The aim is to identify, among 12 crystals that contain indium, one with an effective electron mass of 0.041 mₑ (within 0.010 mₑ), calculating candidates one after another with vdW-DF in SIESTA. Before these calculations, the structures had been relaxed with r2SCAN.

Listed below is the band gap for each candidate, as known from earlier calculations.

| candidate | structure | band gap (eV) |
|---|---|---|
| GaInCu2O4 | C2/m | 0.69 |
| AlInO3 | R32 | 2.75 |
| Ga2InAsP2 | Cm | 0.99 |
| AlGaIn3As4P | Cm | 0.38 |
| AlGa2In2As4P | Cm | 0.53 |
| AlGa3InAs4P | Cm | 0.68 |
| ScInO3 | R32 | 3.11 |
| ScInN2 | P4/nmm | 0.63 |
| Li2GaInO4 | C2/m | 3.09 |
| Sc3AlInN5 | Imm2 | 0.91 |
| ScInO3 | R3c | 3.00 |
| GaInAg2O4 | C2/m | 0.60 |

Earlier results for crystals that contain indium show that those with a larger band gap mostly have a larger effective electron mass. This trend guided the choice of candidates.

The first candidate is Ga2InAsP2, with a calculated effective electron mass of 0.069 mₑ. Too high. A crystal with a smaller band gap is chosen, GaInCu2O4 (0.69 eV), and gives 0.433 mₑ. Contrary to the rule of thumb, the value for GaInCu2O4 lies further from the target, which indicates that the band gap alone does not decide the outcome. As the value is above the target, AlGaIn3As4P is chosen next for its smaller band gap of 0.38 eV, and it gives 0.036 mₑ. This matches 0.041 mₑ within the tolerance, and the search ends with this crystal.